Which of these 9 crystals that contain aluminium has a minimum direct gap of 2.98 eV, to within 0.06 eV? We find out by calculating candidates one after another with LDA in SIESTA 5.4.2.

From earlier calculations, the candidates have the following values of formation energy:

| candidate | formation energy (eV/atom) |
|---|---|
| Al2Ga5InSe8 (P3m1) | −0.594 |
| NaAlTe2 (I-42d) | −0.668 |
| Al4Sb3As (P3m1) | −0.218 |
| Al2Ga2InP5 (Cm) | −0.430 |
| Al2TeSe (P-6m2) | −0.498 |
| Sc2AlInN4 (P3m1) | −1.603 |
| Sr2NbAlO6 (Fm-3m) | −3.527 |
| AlSiTe (R-3m) | −0.226 |
| Al4As3P (R3m) | −0.520 |

Earlier work on crystals that contain aluminium gives a useful rule of thumb: higher formation energy, mostly smaller minimum direct gap. That is what steers the next pick.

For the first candidate, Al2TeSe, the minimum direct gap is 1.08 eV. Too low. Next is Sc2AlInN4, whose formation energy is lower at −1.603 eV/atom, and it gives 1.96 eV. Below target, so on to Sr2NbAlO6, where the formation energy is lower (−3.527 eV/atom). It gives 2.95 eV. So this is the one, and the search ends here.